Using HSEsol in the unnamed plane-wave code, we calculate the ionisation energy of 11 films that contain oxygen one at a time until one reaches 5.59 eV, within 0.10 eV. Before these calculations, the structures were relaxed with r2SCAN, which is not the method used for the values themselves.

Earlier calculations provide the band gap for each of the candidates, which we collect in the table below.

```
candidate          crystal structure    film  band gap (eV)
Mg3Zn2CdO6(10-10)               P31m  14.9 Å           3.13
CdO(001)                    P4_2/mnm   7.2 Å           1.76
ThSiO4(110)                 I4_1/amd   7.6 Å           5.62
MgTiO3(0001)                     R-3   4.6 Å           5.03
MgZnO2(010)                     C2/m   7.5 Å           2.37
MgZn4O5(100)                    C2/m   4.3 Å           1.14
TiZnO3(0001)                     R-3   4.6 Å           4.53
NaIO4(001)                    I4_1/a   8.5 Å           4.15
Cs2O(11-20)                     R-3m   8.2 Å           1.65
LiNbO3(001)                     C2/c  19.6 Å           4.11
TaVO5(010)                    P2_1/m   3.7 Å           3.42
```

Since earlier results for films that contain oxygen show that a larger band gap mostly comes with a higher ionisation energy, we choose the next candidate with this in mind.

1. The first candidate is ThSiO4(110), whose ionisation energy comes out at 8.07 eV.
2. The result is too high, so we pick TaVO5(010), which has a smaller band gap of 3.42 eV. Its calculation gives 8.01 eV.
3. Since the result is above the target, we turn to a crystal with a smaller band gap, namely Cs2O(11-20) (1.65 eV). It gives 2.62 eV.
4. Taking the last two results as points on a straight line places the target at a band gap near 2.63 eV. With 2.37 eV, MgZnO2(010) is the nearest remaining candidate. It gives 5.64 eV.

We have therefore found the crystal in question and can stop here.